The question is which of 13 crystals of space group P422 reaches a formation energy of −0.63 eV/atom, within 0.10 eV/atom. Each candidate is calculated in turn, with PBE in Quantum ESPRESSO. The mean atomic mass is already known for each candidate:

```
candidate  mean atomic mass (u)
ZrWTe8                    129.6
TaSbS8                     55.9
HfTi2RuO8                  41.9
ZrMoS8                     44.4
TaNbTe8                   129.5
NbSbTe8                   123.5
HfTi2GeO8                  39.6
ZrHfTi2O8                  41.1
TaNbSe8                    90.6
TaNbS8                     53.0
HfTi2MoO8                  41.5
ZrMoTe8                   120.8
ZrHfNb2O8                  48.6
```

The choice uses a trend seen before in crystals of space group P422. Crystals of this kind with a higher mean atomic mass mostly have a higher formation energy.

Start with ZrHfNb2O8. The run gives −2.87 eV/atom.

Below the target. Next candidate: NbSbTe8, with a higher mean atomic mass of 123.5 u. Result: −0.08 eV/atom.

The result is too high. Next is a crystal with a lower mean atomic mass: ZrMoTe8, with 120.8 u. It gives −0.33 eV/atom.

Too high. So the next candidate has a lower mean atomic mass. This is TaNbSe8, at 90.6 u. Result: −0.52 eV/atom.

Above the target. Next candidate: TaSbS8, with a lower mean atomic mass of 55.9 u. Result: −0.23 eV/atom.

The result of TaSbS8 contradicts the rule of thumb. It lies further from the target. The mean atomic mass is not the only factor. The search goes on. Since the value exceeds the target, the next candidate should have a lower mean atomic mass. The calculation for TaNbS8, whose mean atomic mass is 53.0 u, gives −0.56 eV/atom.

The result is within the tolerance. This crystal is the answer. The search took six runs.